### Finding the biaxial strain in the (001) plane at which Mo4Se3S5 (Pm) attains a chosen in-plane stress

This section concerns the biaxial strain in the (001) plane needed for the in-plane stress of Mo4Se3S5 (Pm) to reach 3.8 GPa, within a tolerance of 0.4 GPa. I ran PBE+D3(BJ) calculations in VASP 6.6.1 at successive settings. Calculations can be carried out only at the following settings: -1.6, -0.8, +0.8 and +1.6 %.

The first run, at +0.8 %, gave 2.0 GPa.

It is known that more stretching needs more tensile stress. As my value so far was too low, I moved to +1.6 %, where the calculation gave 3.9 GPa.

This is close enough to 3.8 GPa to fall within the tolerance, so no further runs were needed.

Between the computed settings, 3.8 GPa would be reached exactly at approximately +1.558 %.